To establish the biaxial strain in the (0001) plane at which the minimum direct gap of ScAlO3 (R3c) equaled 4.70 eV to within 0.01 eV, a series of PBEsol calculations was run in VASP. Only the settings -1.6, -0.8, 0, +0.8 and +1.6 % were available for the calculations.

At 0 %, the initial run resulted in 4.82 eV. As the value lay above the target and its dependence on the setting was not yet known, a second point at +0.8 % was calculated. It gave 4.76 eV. Drawing a straight line through the last two points gave an estimate of about +1.60 %. The nearest available setting was +1.6 %, which gave 4.70 eV. This met the target of 4.70 eV within the tolerance, completing the search after three runs.

The runs described above were made in the order shown below.

| strain (%) | minimum direct gap (eV) |
|---|---|
| 0 | 4.82 |
| 0.8 | 4.76 |
| 1.6 | 4.70 |